## Screening crystals that contain scandium by Debye temperature

Using UPET 0.3.1 at the PET-OMat-S level, we looked for a crystal among 9 crystals that contain scandium whose Debye temperature is 729.11 K, within 20.00 K, one calculation at a time.

From earlier calculations, the candidates have the following volumes per atom:

```
candidate           volume per atom (Å³)
Sc3PbB (Pm-3m)                    20.548
ScMn2BiO6 (R3)                    12.207
ScZn2CuSe4 (I-42m)                24.203
ScAlO3 (R3c)                      10.036
Sc5GaN6 (P-6m2)                   13.276
ScNbMnCo (P4mm)                   14.933
ScP (rock salt)                   18.831
ScVB2O6 (R-3)                      9.853
BaScSiH (P-6m2)                   22.730
```

The choice is guided by earlier results for crystals that contain scandium: in these, a larger volume per atom usually comes with a lower Debye temperature.

First up is ScP: its Debye temperature comes out at 522.11 K. The result is below the target, so we moved to Sc5GaN6, whose volume per atom is smaller at 13.276 Å³. It gives 593.14 K. Below the target, hence a smaller volume per atom: ScVB2O6, with 9.853 Å³, gives 724.91 K. This meets the target of 729.11 K, so it is the crystal in question.